The pressure at which CaAg2S2 (P-3m1) attains a chosen minimum direct gap

Using VASP with HSE03, we looked for the pressure at which CaAg2S2 (P-3m1) attains a minimum direct gap of 1.856 eV, accepting results within 0.020 eV. All structures were taken from an earlier relaxation with HSE06. Runs are available at 0, 5, 10 and 20 GPa and at no other settings.

Our first calculation was done at 0 GPa. It yields 1.653 eV.

Because the first run was already at a limit of the range and came out too low, the remaining choices all fall on one side. 10 GPa was next in line and produced 1.862 eV.

The value 1.862 eV at 10 GPa is close enough to 1.856 eV, which completes the search in two runs.

For exactly 1.856 eV, interpolating between the runs gives a setting of about 9.71 GPa.